The volume per atom of Cu2O (Pn-3m) depends on the biaxial strain in the (110) plane. We look for the biaxial strain in the (110) plane at which it equals 13.222 Å³, within 0.004 Å³. All runs use MACE-MPA-0 in MACE. Only the settings -1.2, 0, +1.2 and +2.4 % are available for the calculations.

The first run is at 0 %. It gives 13.174 Å³.
Physics helps here: stretching a crystal usually gives it more volume. The current value is too low. So we move to +2.4 %. Its result is 13.232 Å³.
The target is enclosed by the runs at 0 % and +2.4 %. A run at +1.2 %, inside this range, gives 13.210 Å³.
No available setting meets the tolerance. The target 13.222 Å³ falls between the results for +1.2 % and +2.4 %, which are neighbours. We report +2.4 % as the closest, giving 13.232 Å³. Linear interpolation puts the target near +1.9 %.